### The pressure at which NbRu (P4/mmm) attains a specified Fermi velocity

The Fermi velocity of NbRu (P4/mmm) is to be brought to 4.73 ×10⁵ m/s, within 0.01 ×10⁵ m/s, by adjusting the pressure. All runs use PBEsol in Quantum ESPRESSO 7.5. Results can be obtained at 0, 3, 6 and 12 GPa. Intermediate or additional settings are not available.

The first run, at 0 GPa, gives 4.68 ×10⁵ m/s.

An extreme setting was used for the first run, and the resulting value fell short of the target. The remaining settings all lie on one side of it. Of these, 6 GPa came next and gave 4.79 ×10⁵ m/s.

On a linear estimate from the last two runs, about 2.7 GPa is required. The run at 3 GPa, closest to this, gives 4.73 ×10⁵ m/s.

This meets the target within the tolerance. The search concludes after three runs.